Runs with MACE-MPA-0 in MACE 0.3.16 are used to find a crystal with a minimum optical phonon frequency of 124.0 cm⁻¹, within 4.0 cm⁻¹. There are 12 crystals of space group R3m to choose from, and they are calculated one at a time.

Previous calculations provide the mean nearest-neighbour distance of all candidates. The table below lists them.

```
candidate	mean nearest-neighbour distance (Å)
Ti3NbCN3	2.131
Ga2In3AsN4	2.139
Ge9Sn	2.490
SiGe2Pb	2.501
Ga2In3Sb5	2.759
TiWC	2.100
Al2Ga3SbAs4	2.491
GaAlSb2	2.686
MgCu4S5	2.292
Ge4SeS7	2.439
Al3In2Sb4As	2.682
EuTlSeS	2.993
```

Among crystals of space group R3m, a larger mean nearest-neighbour distance mostly goes with a lower minimum optical phonon frequency. The search uses this to pick candidates. The first candidate is Ge9Sn. Its minimum optical phonon frequency comes out as 41.3 cm⁻¹. Too low a value calls for a smaller mean nearest-neighbour distance. The next candidate is TiWC, at 2.100 Å. The result is 182.9 cm⁻¹. A straight line through the last two results puts the target at a mean nearest-neighbour distance of about 2.262 Å. Among the remaining candidates, MgCu4S5 comes nearest, at 2.292 Å. It gives 32.3 cm⁻¹. A linear estimate gives about 2.175 Å for the mean nearest-neighbour distance. Among the remaining crystals, Ga2In3AsN4 at 2.139 Å is nearest. It gives 45.6 cm⁻¹. This result is too low. A crystal with a smaller mean nearest-neighbour distance is therefore next. This is Ti3NbCN3, with a mean nearest-neighbour distance of 2.131 Å. It gives 123.7 cm⁻¹. The tolerance is met. The search ends after five runs.